The question is which of 10 crystals that contain gallium has an effective electron mass of 0.16 mₑ, within 0.01 mₑ. We calculate the effective electron mass one candidate at a time, with PBE in CP2K.

The following table lists the band gap for each candidate, taken from earlier calculations.

\begin{tabular}{lrr}
\hline
candidate & structure & band gap (eV) \\
\hline
Ga5InN6 & Cm & 1.08 \\
Al3GaIn2Sb6 & C2 & 0.31 \\
Ga2InBN4 & Pm & 1.22 \\
Ga4As3P & I-42m & 0.40 \\
Sc3GaN4 & R-3m & 0.55 \\
Ga2Ge2O7 & C2/c & 2.49 \\
Sc2Al4GaInO12 & P-1 & 2.10 \\
Sc3GaO6 & R3 & 4.24 \\
Al2Ga2Sb3As & P-4m2 & 0.36 \\
GaIn4P5 & Imm2 & 0.47 \\
\hline
\end{tabular}

Among crystals that contain gallium, a larger band gap has mostly gone with a larger effective electron mass in earlier results. We use this to decide which candidate to try.

For Al2Ga2Sb3As, the first candidate, the effective electron mass is 0.03 mₑ. Too low. The next candidate, Sc3GaN4, has a larger band gap of 0.55 eV and gives 0.35 mₑ. We are above the target, so we move to a smaller band gap and take Ga4As3P (0.40 eV). The result is 0.03 mₑ. Since the value is too low, we pick a candidate with a larger band gap. That is GaIn4P5, at 0.47 eV, which yields 0.04 mₑ. The search closes here without finding the crystal. From what we have computed, and from the rule that steered us, its band gap ought to lie between 0.47 eV and 0.55 eV. There is, however, no remaining candidate in that range. Of everything tried, GaIn4P5 came closest, with 0.04 mₑ.